**Setting the biaxial strain in the (0001) plane to match a wanted mean nearest-neighbour distance for ZnSnO3 (R3c)**

This search looks for the biaxial strain in the (0001) plane that brings the mean nearest-neighbour distance of ZnSnO3 (R3c) to 1.9794 Å within 0.0010 Å, using UPET with PET-OMAD-S. Calculations are possible at -3.6, -2.4, -1.2 and 0 %, and at no other settings.

The first run, at 0 %, gives 2.0061 Å. The result so far is too high. Since stretching a crystal usually moves its atoms apart, the next run moves to -1.2 %, which gives 1.9964 Å. A linear estimate from the last two runs suggests -3.3 %. The nearest setting on offer is -3.6 %, and it gives 1.9794 Å. This meets the target within the tolerance. The search took three runs in total.